Finding a crystal with a given lattice parameter a among crystals with the cubic perovskite structure

Here is a search problem. Which of these 11 crystals with the cubic perovskite structure has a lattice parameter a of 4.05 Å to within 0.04 Å? We answer it with VASP 6.6.1 at the LDA level, one candidate after another. We already know the mean atomic mass of every candidate, as listed below.

| candidate | mean atomic mass (u) |
|---|---|
| NaTiTe3 | 90.73 |
| LiLaTe3 | 105.73 |
| KCrF3 | 29.62 |
| SrIrS3 | 75.20 |
| HfPbO3 | 86.74 |
| NaTiSe3 | 61.55 |
| NaTiO3 | 23.77 |
| SrIrSe3 | 103.35 |
| KTaO3 | 53.61 |
| CsCaF3 | 46.00 |
| NaTiS3 | 33.41 |

Among crystals with the cubic perovskite structure, a higher mean atomic mass has mostly gone with a larger lattice parameter a in earlier results, which tells us where to look.

1. We start with SrIrSe3, which gives 4.91 Å.
2. Since the result exceeds the target, the next candidate has a lower mean atomic mass. This is CsCaF3 (46.00 u), which gives 4.41 Å.
3. Too high a result points to a lower mean atomic mass, and KCrF3, at 29.62 u, is calculated next, yielding 4.04 Å.

So this crystal is the one we were looking for.